Selecting from films with (001) faces that contain oxygen by ionisation energy

Which of 14 films with (001) faces that contain oxygen has an ionisation energy of 7.252 eV, within 0.200 eV? To answer this, we calculate the ionisation energy with r2SCAN in VASP, one candidate at a time. The crystal structures were relaxed beforehand with PBE, a different method from the one used for these values. The table below lists the band gap of each candidate, taken from earlier calculations.

\begin{tabular}{lrrr}
\hline
candidate & crystal structure & film & band gap (eV) \\
\hline
ScAlO3(001) & Pnma & 7.5 Å & 4.16 \\
Ba2Sr3O5(001) & – & 13 Å, Ba at the surface & 1.62 \\
HfSi2O6(001) & – & 8 Å, Hf at the surface & 1.46 \\
ZrTiO4(001) & P2/c & 10.3 Å & 2.72 \\
SrO(001) & rock salt & 7.8 Å & 2.82 \\
SiO2(001) & – & 8 Å, Si at the surface & 3.15 \\
Ag2CO3(001) & P2\_1/m & 5.0 Å & 1.81 \\
Si5S2O8(001) & – & 9 Å, S at the surface & 3.33 \\
BaAgO2(001) & – & 9 Å, Ba at the surface & 0.96 \\
GeSnO4(001) & P2/c & 5.1 Å & 3.19 \\
MgHf2O5(001) & Cmcm & 10.5 Å & 4.15 \\
ZnO(001) & rock salt & 13.0 Å & 1.23 \\
Li2HIO(001) & Pnma & 9.9 Å & 4.37 \\
ZnWO4(001) & P2/c & 10.0 Å & 3.51 \\
\hline
\end{tabular}

In earlier results for films with (001) faces that contain oxygen, the band gap and the ionisation energy have mostly risen together, so that a larger band gap usually means a higher ionisation energy. We follow this pattern when choosing the next candidate.

First we calculate ZrTiO4(001) and obtain 6.471 eV. Below the target: a larger band gap is needed, and GeSnO4(001), at 3.19 eV, gives 8.966 eV. A straight line through the last two results puts the target at a band gap of about 2.87 eV. Of the remaining candidates, SrO(001) comes nearest, with 2.82 eV, and gives 3.743 eV. Joining the last two results with a straight line points to a band gap near 3.07 eV. The closest remaining candidate is SiO2(001), at 3.15 eV, which yields 7.197 eV. This crystal therefore meets the target, and the search stops after four runs.